Volume per atom of Zr3Ge3N8 (C2) as a function of biaxial strain in the (100) plane

At which biaxial strain in the (100) plane does the volume per atom of Zr3Ge3N8 (C2) reach 12.52 Å³, within 0.01 Å³? PBEsol calculations in VASP 6.6.1 answer this. The answer is limited to the computed settings, which are -1, -0.5, 0, +0.5 and +1 %.

Starting at 0 %, the run gives 12.59 Å³.
The current result is too high, and stretching a crystal usually gives it more volume. The search therefore moves to -0.5 %. This gives 12.56 Å³.
By linear estimate from the last two runs, the target lies near -1.17 %. The run at -1 %, the closest setting available, gives 12.52 Å³.
This value is close enough to 12.52 Å³, so no further runs are needed. Total: three runs.